Using HSE06 in the unnamed code, we calculate the density of 12 crystals that contain tin one at a time until one reaches 7.14 g/cm³, within 0.20 g/cm³.

The table below gives the mean atomic mass of each candidate, which is already known.

| candidate | mean atomic mass (u) |
|---|---|
| HfZn2SnO6 (R3) | 52 |
| Ge3Sn2C (P3m1) | 78 |
| GeSn4Te5 (I4) | 119 |
| Zr3Sn (Pm-3n) | 98 |
| NiAuPd4Sn2 (Pmmm) | 115 |
| InNi4Sn2Sb (I4/mmm) | 89 |
| ZnCdSn2O6 (R3) | 51 |
| Co2Cu2AgAuSn2 (Pmmm) | 98 |
| Ba3Ti2SnO9 (P-3m1) | 51 |
| CoCuAgSn (Pmmm) | 87 |
| NiCuPd4Sn2 (Pmmm) | 98 |
| NiAu2Sn (P4/mmm) | 143 |

Since earlier results for crystals that contain tin show that a higher mean atomic mass mostly comes with a higher density, we choose the next candidate with this in mind.

1. We start with NiAuPd4Sn2 and obtain a density of 12.06 g/cm³.
2. The value is too high. A lower mean atomic mass should help, so we take HfZn2SnO6, whose mean atomic mass is 52 u, and obtain 7.55 g/cm³.
3. The result is too high, so we pick ZnCdSn2O6, which has a lower mean atomic mass of 51 u. Its calculation gives 7.18 g/cm³.

This is the crystal we were looking for, so the search ends here after three runs.